We sought the biaxial strain in the (11-20) plane at which the density of SiC (wurtzite) reaches 3.09 g/cm³, within 0.01 g/cm³, using r2SCAN calculations in the unnamed plane-wave code. Runs can be carried out only at 0, +0.8, +1.6 and +2.4 %, with no intermediate settings.

At 0 %, the initial run returns 3.22 g/cm³. With the current value too high, the choice of the next setting follows from the fact that stretching a crystal usually lowers its density. Accordingly, +0.8 % is calculated next and yields 3.18 g/cm³. A straight line through the last two runs reaches the target at about +2.60 %. The nearest available setting is +2.4 %, which gives 3.09 g/cm³. Since this is within the tolerance, the search is complete after three runs.